This section determines, by MACE-MPA-0+D3(BJ) calculations in MACE 0.3.16, the pressure for which the change in volume per atom of Mo4SeS7 (P3m1) is -2.555 %, within 0.200 %. Runs are restricted to the settings 1, 2, 3 and 4 GPa.

A first calculation at 1 GPa gives a value of -1.422 %.
At the limit of the range the value obtained was higher than required. The search therefore moves inward to 3 GPa, for which the calculation gives -3.612 %.
The straight line through the two most recent points crosses the target at about 2.0 GPa. A run at 2 GPa, the nearest available setting, gives -2.590 %.
As this is within the tolerance of the target value, no further runs were made. The search required three runs.